This page records a search for the biaxial strain in the (0001) plane that gives ZrMnO3 (R3c) a volume per atom of 12.588 Å³, within 0.020 Å³. All runs were made with PET-OMat-S in UPET. Runs can be performed at the following settings only: -0.75, 0, +0.75 and +1.5 %.

A starting run at 0 % yields 12.547 Å³. It is known that stretching a crystal usually gives it more volume. With the current value too low, the search was therefore moved to +0.75 %, which gave 12.638 Å³. No available setting gives a result within the tolerance. The target of 12.588 Å³ lies between the results for the neighbouring settings 0 % and +0.75 %, but neither result is close enough. The closest is 0 %, with 12.547 Å³. A straight line between the two results reaches 12.588 Å³ at about +0.34 %.